To determine which of 12 crystals that contain bismuth has a maximum zone-centre phonon frequency without LO shift of 320.5 cm⁻¹ (tolerance 20.0 cm⁻¹), successive PET-MAD-S 1.6 calculations were performed in UPET, one candidate at a time.

Values of volume per atom for each candidate, taken from earlier calculations, are listed below.

```
candidate          volume per atom (Å³)
AgBiSe2 (R-3m)                    24.91
Hg3Bi2 (Pn-3m)                    34.36
Al3BiAs2 (P3m1)                   25.79
GeBi2Te4 (I-4m2)                  33.69
K2CuBiBr6 (Fm-3m)                 32.53
GaInBi2 (P3m1)                    35.27
Pd2GeBi (Cm)                      19.48
BaSrBi (Imm2)                     41.99
Sr3Bi2O8 (R-3m)                   16.97
LiBeBi (P6_3/mmc)                 20.92
YBi2 (Cmce)                       30.47
Ga2InBi2P (I-4m2)                 29.70
```

The selection relied on a trend seen in earlier results for crystals that contain bismuth, in which a larger volume per atom usually accompanies a lower maximum zone-centre phonon frequency without LO shift. For the first candidate, Al3BiAs2, the calculation gave 361.6 cm⁻¹. The result lies above the target. The next candidate, YBi2, has a larger volume per atom (30.47 Å³) and gave 134.7 cm⁻¹. The result lies below the target. The next candidate, Ga2InBi2P, has a smaller volume per atom (29.70 Å³) and gave 291.7 cm⁻¹. On the basis of the results obtained so far and the rule that guided the search, the sought crystal should have a volume per atom between 25.79 Å³ and 29.70 Å³. None of the untried candidates falls within this range. The closest value found was that of Ga2InBi2P, at 291.7 cm⁻¹.